Which of 8 crystals with the zinc-blende structure has an estimated Vickers hardness of 4.3 GPa, within 0.6 GPa? The estimated Vickers hardness is calculated for one candidate at a time. The calculations use GFN1-xTB in tblite.

We start from known values. Earlier calculations give the mean nearest-neighbour distance of all candidates, listed here.

\begin{tabular}{lr}
\hline
candidate & mean nearest-neighbour distance (Å) \\
\hline
GeC & 2.0055 \\
BN & 1.5640 \\
BP & 1.9810 \\
BAs & 2.0393 \\
AlAs & 2.4148 \\
SiGe & 2.4678 \\
AlP & 2.4081 \\
InP & 2.5872 \\
\hline
\end{tabular}

Among crystals with the zinc-blende structure, a larger mean nearest-neighbour distance mostly goes with a lower estimated Vickers hardness. Earlier results show this. We use it to pick the next candidate.

Start with AlP. The calculation gives 5.7 GPa.

Too high. The next candidate needs a larger mean nearest-neighbour distance. That is AlAs, at 2.4148 Å. Its result is 4.2 GPa.

That is close enough to 4.3 GPa. So this crystal is the answer. It took two runs.